# Which of the crystals of space group I-4m2 has the desired band gap?

Which of 11 crystals of space group I-4m2 has a band gap of 1.53 eV, within 0.20 eV? The band gap is calculated with r2SCAN+rVV10 in VASP, one candidate at a time. Before these calculations, the structures were relaxed with a different method, PBEsol. For each candidate, the mean atomic mass is available in advance, as shown here.

```
candidate,mean atomic mass (u)
VMoC,52.97
Cd2PbS3,88.03
FeSbO4,40.27
AlCoCuAg,64.33
Al2Ga2InP5,46.31
WMoC,97.27
LaGdAs2O8,47.83
ZrHfC2O8,35.14
TaVO4,49.31
ScTaO4,48.32
NbAl2Ru,61.98
```

Among crystals of space group I-4m2, previous calculations indicate that a higher mean atomic mass usually goes with a smaller band gap. This trend informs which candidate to examine next.

The search starts with ZrHfC2O8, which gives 4.84 eV. Too high, then. Moving to a higher mean atomic mass leads to AlCoCuAg (64.33 u), for which the calculation returns 0.00 eV. Linear estimation gives a mean atomic mass of about 55.10 u for the target. Among the candidates left, VMoC lies nearest at 52.97 u, and its result is 0.00 eV. With the value below the target, FeSbO4 is chosen for its lower mean atomic mass of 40.27 u. Its result is 2.31 eV. The target should lie near a mean atomic mass of 44.56 u, by a straight line through the last two results. Al2Ga2InP5 has 46.31 u, the nearest value left. The calculation gives 1.61 eV. That matches the target of 1.53 eV, so this crystal is the one being looked for.